Using PET-MAD-S 1.6 in UPET, we work through 10 crystals of space group Amm2 that contain arsenic, one at a time, in search of a shear modulus of 13.8 GPa within 1.0 GPa. For each candidate, the volume per atom is already known from earlier calculations:

```
candidate,volume per atom (Å³)
MgRu6As2P2,14.265
Al4SbAsP2,23.231
Al4As3P,22.314
Ga4As3P,22.157
In4As3P,27.726
Al4SbAs3,24.520
SrCa3Zn2As4,28.929
In3BiAs3P,29.764
Al3GaSbAs2P,23.778
In3TlAs3P,28.269
```

Earlier results for crystals of space group Amm2 that contain arsenic show that those with a larger volume per atom mostly have a lower shear modulus. This guides the choice of candidates. The first candidate is In4As3P, and its shear modulus comes out as 25.0 GPa. Since the result is too high, the next candidate has a larger volume per atom. We choose In3BiAs3P (29.764 Å³) and obtain 6.2 GPa. A straight line through the last two results puts the target at a volume per atom of about 28.940 Å³. Of the remaining candidates, SrCa3Zn2As4 comes closest, with 28.929 Å³, and gives 14.2 GPa. This crystal is the one the search looks for, so it ends here.